# Matching a target minimum direct gap among crystals of three elements

The aim is to find, among 10 crystals of three elements, a crystal with a minimum direct gap of 1.86 eV within 0.08 eV. Candidates are calculated one after another with PW91 in GPAW. Structural relaxation was done beforehand, with PBE. The candidates and their known values of the mean atomic mass are given below.

| candidate | structure | mean atomic mass (u) |
|---|---|---|
| Ti3Bi4O12 | C2/m | 61.7 |
| Ga6As5P | P3m1 | 68.7 |
| CuAgBr2 | P3m1 | 82.8 |
| Li4IN | R-3m | 28.1 |
| Pb3TeSe2 | Immm | 151.2 |
| SiGeO4 | R-3m | 27.5 |
| Zn3SeS2 | P3m1 | 56.5 |
| Sc2GaN3 | P-3m1 | 33.6 |
| TiGeO4 | P-4m2 | 30.7 |
| Sb4Te3S3 | C2/m | 96.6 |

The choice here is guided by earlier results for crystals of three elements: a higher mean atomic mass mostly comes with a smaller minimum direct gap.

The first candidate is Ga6As5P, and its minimum direct gap comes out as 0.33 eV. The value falls short of the target, so the next choice is Li4IN, whose mean atomic mass is lower at 28.1 u. Its result is 1.87 eV. This crystal is the one that was looked for, and the search ends here.